## Search over biaxial strain in the (001) plane for a set band gap in TiPtSi (half-Heusler)

The aim is to find the biaxial strain in the (001) plane at which the band gap of TiPtSi (half-Heusler) reaches 0.969 eV, to within 0.007 eV. Calculations with r2SCAN in VASP 6.6.1 are used for this. The choice of setting is confined to -2.4, -1.6, -0.8 and 0 %.

A first run at 0 % yields 1.102 eV. The search began at one end of the range, where the value came out too high. Moving to the only side left, -1.6 % gives 1.013 eV. The straight line through the two most recent runs meets the target at about -2.39 %. At -2.4 %, the nearest setting, the result is 0.966 eV. This is within the tolerance, so the search ends.